# What strain along [001] under uniaxial stress gives Co2Ni3Cu2 (Cm) the volume per atom we want?

The question here is which strain along [001] under uniaxial stress brings the volume per atom of Co2Ni3Cu2 (Cm) to 11.12 Å³, within 0.01 Å³. We answer it with PET-OMat-S calculations in UPET. The choice is limited to the settings that can actually be calculated, namely -1.6, -0.8, 0, +0.8 and +1.6 %.

The search opens at 0 %, with a result of 11.07 Å³. With the current value too low, we can use a simple physical fact. Stretching a crystal usually gives it more volume. Following this, the search moves to +1.6 % and obtains 11.12 Å³. That is close enough, and the search ends.